At which biaxial strain in the (0001) plane does the band gap of GaAlAs2 (P3m1) reach 1.474 eV, within 0.030 eV? We answer this with r2SCAN calculations in GPAW 26.7.0. For this question, the workflow performs runs at 0, +1.2, +2.4 and +3.6 % and at no intermediate setting.

A first run at +2.4 % returns 1.059 eV.

Too low, and with only one run the right direction is unclear, so we probe 0 %, which returns 1.462 eV.

With the result inside the tolerance around the target of 1.474 eV, the search finishes after two runs.